For CaF2 (fluorite), we look for the share of Ca replaced by Sr that gives a density of 4.390 g/cm³, to within 0.060 g/cm³. Each run is a PBEsol calculation in VASP. The choice is restricted to 0, 25, 50, 75 and 100 %, since these are the only settings at which a run can be made.

Our first calculation is made at 25 %. It gives 3.561 g/cm³. We are below the target, and one run cannot show the way. A second run, at 0 %, gives 3.245 g/cm³. The last two points, joined by a straight line, reach the target at about 91 %. At 100 %, the nearest setting, the result is 4.349 g/cm³. This meets the tolerance, and no further runs are needed.